Tuning the Fermi velocity of ZnPt (P4/mmm) by pressure

Calculations with PBE+SOC in GPAW are used to find the pressure that brings the Fermi velocity of ZnPt (P4/mmm) to 11.031 ×10⁵ m/s, within 0.030 ×10⁵ m/s. The geometries come from an earlier relaxation with PBE. Calculations can be done at 0, 3, 6, 9 and 12 GPa and at no other setting.

Starting at 0 GPa, the result is 10.585 ×10⁵ m/s. A value that is too low at the outermost setting leaves a single direction open. The search therefore continues with 6 GPa and obtains 10.887 ×10⁵ m/s.

By a linear estimate from the last two runs, the target lies at about 8.9 GPa. The next run is at 9 GPa, the nearest available setting, and gives 11.021 ×10⁵ m/s. This agrees with 11.031 ×10⁵ m/s to within the tolerance, and the search is complete.

The following table gives each of these runs in order of execution.

```
pressure (GPa)  mean Fermi velocity (×10⁵ m/s)
0                                       10.585
6                                       10.887
9                                       11.021
```